Finding the pressure that gives Au (fcc) the wanted density

For Au (fcc), the task is to tune the pressure until the density is 19.193 g/cm³ to within 0.040 g/cm³. The calculations were done with TPSS in VASP. Runs are limited to 0, 2, 4 and 8 GPa, and no other settings are available.

First run: 0 GPa, giving 18.739 g/cm³.

As the value is too low and pressure raises the density, the search shifts to 4 GPa. That run gave 19.180 g/cm³. That sits within the tolerance of the target, so no further runs are needed. Total: two runs.